## Finding the pressure that gives PdO (P4_2/mmc) the maximum zone-centre phonon frequency without LO shift we want

At which pressure does PdO (P4_2/mmc) reach a maximum zone-centre phonon frequency without LO shift of 655.62 cm⁻¹, within 3.00 cm⁻¹? We answer that by running PBEsol calculations in Quantum ESPRESSO. We can only run it at 0, 5, 10 and 15 GPa, so those are the settings to pick from.

First try: 5 GPa, which gives 636.15 cm⁻¹. The value is below the target, but one run doesn't tell us which way to move. At 15 GPa we get 669.16 cm⁻¹.

A linear estimate based on the last two runs says about 10.9 GPa. The nearest setting we have is 10 GPa, giving 654.13 cm⁻¹. That lands inside the tolerance around the target of 655.62 cm⁻¹, so we stop.